## Finding the shear strain between [001] and [110] at which Ge (diamond) reaches a wanted mean nearest-neighbour distance

We look for the shear strain between [001] and [110] at which Ge (diamond) has a mean nearest-neighbour distance of 2.4242 Å (to within 0.0010 Å), using Tersoff in LAMMPS 22 Jul 2025. Runs can be performed at 0, +1.5, +3 and +4.5 %, but not at any intermediate setting.

At 0 %, the first result is 2.4494 Å. Starting from an extreme setting, the first result came out too high. This leaves the settings on one side only, and the next run, with +1.5 %, yields 2.4409 Å. By a linear estimate the target lies near +4.4 %. The nearest setting we can use is +4.5 %, which gives 2.4246 Å. The result falls within the tolerance, and no further runs are needed.